The aim is to find the strain along [100] under uniaxial stress giving Ba2RuO4 (I4/mmm) a uniaxial stress of 2.007 GPa, accurate to 0.200 GPa. Each run is a PBEsol calculation in Quantum ESPRESSO 7.5. The set of possible runs is fixed: -2, -1, +1 and +2 %.

We start at -1 %, which gives -1.003 GPa. So far the result is too low, and we know that more stretching needs more tensile stress. That points to +1 % as the next setting. It gives 0.930 GPa.

Drawing a straight line through the last two results puts the target at roughly +2.1 %. We therefore run at +2 %, the closest setting available, and get 2.003 GPa. This meets the target of 2.007 GPa within the tolerance, so no further runs are needed.

For reference, all runs are set out here in chronological order.

| strain (%) | uniaxial stress (GPa) |
|---|---|
| -1 | -1.003 |
| 1 | 0.930 |
| 2 | 2.003 |